# Screening crystals of space group C2/m by density

Of 9 crystals of space group C2/m, we looked for one with a density of 5.77 g/cm³ to within 0.10 g/cm³, calculating the density with PBE in GPAW for one candidate at a time.

Each candidate's mean atomic mass, known beforehand, is listed here.

| candidate | mean atomic mass (u) |
|---|---|
| BaZrSb6 | 119.89 |
| HfTi3S2O6 | 40.18 |
| Si3SnC | 43.00 |
| CsRbLu2Se4 | 110.53 |
| Cd5Te4Se | 115.14 |
| LaTaPb2O6 | 83.03 |
| Ti2Ta3C5 | 69.86 |
| Ge4Sn3Se7 | 85.67 |
| InCu7O4 | 51.97 |

In earlier results for crystals of space group C2/m, the density was mostly higher when the mean atomic mass was higher. The candidates were chosen with this in mind. The first candidate was BaZrSb6, with a density of 6.20 g/cm³. The result was above the target, so Cd5Te4Se came next, at a lower mean atomic mass of 115.14 u. It gave 6.93 g/cm³. Contrary to the rule of thumb, Cd5Te4Se took the result further from the target. The mean atomic mass alone did not decide the outcome, and we continued. Since the result was too high, we chose Ge4Sn3Se7, with a lower mean atomic mass of 85.67 u. It gave 5.74 g/cm³. It met the target of 5.77 g/cm³, so no further crystals were examined.